At what biaxial strain in the (0001) plane is the volume per atom of TaN (P-62m) equal to 11.515 Å³, within 0.050 Å³? We answer with PET-OMAD-S runs in UPET 0.3.1. Runs are possible only at -3, -1.5, 0, +1.5 and +3 %.

A first run at 0 % yields 11.244 Å³.

Because stretching a crystal usually gives it more volume, a result that is too low calls for +3 % next. It gives 11.760 Å³.

By a straight line through the last two runs, the target lies at about +1.6 %. Running +1.5 %, the closest available, yields 11.503 Å³.

This matches 11.515 Å³ within the tolerance, which ends the search.